**ZnS (P6_3mc): dependence of the mean nearest-neighbour distance on biaxial strain in the (0001) plane**

The aim is to find the biaxial strain in the (0001) plane at which the mean nearest-neighbour distance of ZnS (P6_3mc) equals 2.3410 Å to within 0.0008 Å. Calculations were performed with PET-MAD-S 1.6 in UPET 0.3.1. The computed settings are restricted to -0.75, 0, +0.75 and +1.5 %.

The initial calculation at 0 % yields 2.3341 Å. Because stretching a crystal usually moves its atoms apart and the present value is too low, setting +0.75 % was taken next. It gave 2.3388 Å. The previous change moved the value toward the target without reaching it. Continuing in the same direction, the run at +1.5 % gives 2.3409 Å. This value lies within the tolerance of the target, and the search stops here.